I searched 12 crystals of three elements for a transverse speed of sound of 4.228 km/s, allowing 0.100 km/s either way, calculating one candidate at a time with PBE in the unnamed plane-wave code.

Here are the candidates with their volume per atom, as found in earlier calculations:

| candidate | volume per atom (Å³) |
|---|---|
| TiAlC2 (P4/mmm) | 10.1 |
| HfGeO4 (P2_1/c) | 11.3 |
| Sc4InN5 (R-3m) | 11.8 |
| BaEu3O4 (Pm-3m) | 17.7 |
| YPtSb (half-Heusler) | 24.2 |
| Ga4Bi3Sb (I4mm) | 27.2 |
| Al2GaN3 (P3m1) | 11.0 |
| HfVO4 (I4_1md) | 11.4 |
| HfPtSi (half-Heusler) | 19.0 |
| Al3As2P (P3m1) | 22.6 |
| TiNbC2 (P4/mmm) | 10.8 |
| BaTiO3 (cubic perovskite) | 13.0 |

For crystals of three elements, the earlier data suggest a pattern: the volume per atom and the transverse speed of sound mostly move in opposite directions. So when I needed a lower transverse speed of sound, I looked at candidates with a larger volume per atom. The search began with Al3As2P, which gave a transverse speed of sound of 3.625 km/s. That is too low, so I moved to a crystal with a smaller volume per atom: HfPtSi, at 19.0 Å³. It gave 2.345 km/s. With HfPtSi the value moved away from the target, which the rule of thumb did not predict. The volume per atom is not the whole story, and I continued. Since the result was too low, the next candidate needed a smaller volume per atom. I chose Al2GaN3, with 11.0 Å³, and got 5.237 km/s. The last two results place the target at a volume per atom of about 13.8 Å³ on a straight line. Nearest among the remaining crystals is BaTiO3 (13.0 Å³), which gave 4.224 km/s. This crystal is the one I was looking for, so the search ends here.